# Finding the pressure at which AlN (rock salt) reaches a target lattice parameter a

We look for the pressure that brings the lattice parameter a of AlN (rock salt) to 4.0151 Å (tolerance 0.0010 Å), using PBEsol in VASP. Runs are possible only at 0, 1.5, 3 and 6 GPa.

Starting at 0 GPa, the calculation returns 4.0448 Å.

Because pressure usually shortens the lattice parameters, a value that is too high calls for a step toward 1.5 GPa. That run yields 4.0373 Å.

A linear estimate places the target at about 5.9 GPa. Since 6 GPa is the nearest available setting, the next run uses it and gives 4.0155 Å.

This meets the target of 4.0151 Å within the tolerance, and the search stops.